Goal: a volume per atom of 11.662 Å³ for ZrTi3O8 (P-4m2), within 0.050 Å³, by tuning the pressure. Calculations: PBE in VASP. The settings open to me are 0, 4, 8, 12 and 16 GPa, and nothing else.

At 0 GPa the result is 12.414 Å³. Result is too high. From physics, pressure lowers the volume per atom. Next I ran 8 GPa, and it gave 11.883 Å³. By a straight line through the last two results, the target lies at about 11.3 GPa. I ran the nearest setting, 12 GPa, and got 11.647 Å³. That matches 11.662 Å³ within tolerance. Done.

All runs from this entry, in the order I carried them out, are in the table below.

```
pressure (GPa)  volume per atom (Å³)
0                             12.414
8                             11.883
12                            11.647
```